**Search for a wanted density among crystals that contain nitrogen**

This memo describes a search among 13 crystals that contain nitrogen for a crystal whose density is 4.16 g/cm³, within 0.20 g/cm³. Each candidate is calculated in turn with revPBE in SIESTA. The table below lists the mean atomic mass of each candidate, which is already known.

| candidate | structure | mean atomic mass (u) |
|---|---|---|
| Sc2GaN3 | Cmc2_1 | 33.61 |
| YSc2N3 | P-3m1 | 36.81 |
| ZrHfN2 | P3m1 | 74.43 |
| AlGaIn4N6 | Cm | 53.34 |
| NbN | WC type | 53.46 |
| Ti3NbN4 | P4/mmm | 36.57 |
| Al3AsPN | P3m1 | 33.47 |
| TaNb2VN4 | R3m | 59.22 |
| Sc3InN4 | R-3m | 38.21 |
| TiTaNb2N4 | R3m | 58.83 |
| YScN2 | P3m1 | 40.47 |
| TiTaCN | R3m | 63.71 |
| Ta3N5 | Cmcm | 76.61 |

The selection is guided by a trend seen in earlier results for crystals that contain nitrogen: a higher mean atomic mass mostly comes with a higher density.

First, NbN is calculated, giving 8.01 g/cm³. Since the value is too high, the next choice is Al3AsPN, with a lower mean atomic mass of 33.47 u. The result is 3.02 g/cm³. A straight line through the last two results puts the target at a mean atomic mass of about 38.04 u. Of the candidates left, Sc3InN4 comes nearest, at 38.21 u, and it gives 5.23 g/cm³. A linear estimate from the last two results places the target near a mean atomic mass of 35.92 u. The closest remaining candidate is Ti3NbN4 (36.57 u), which gives 6.01 g/cm³. Against expectation, Ti3NbN4 lies further from the target. The mean atomic mass alone does not decide the outcome, so the search goes on. Since the value is too high, the next choice is Sc2GaN3, with a lower mean atomic mass of 33.61 u. The result is 4.24 g/cm³. That value is close enough to 4.16 g/cm³, so this crystal is the one sought, found after five runs.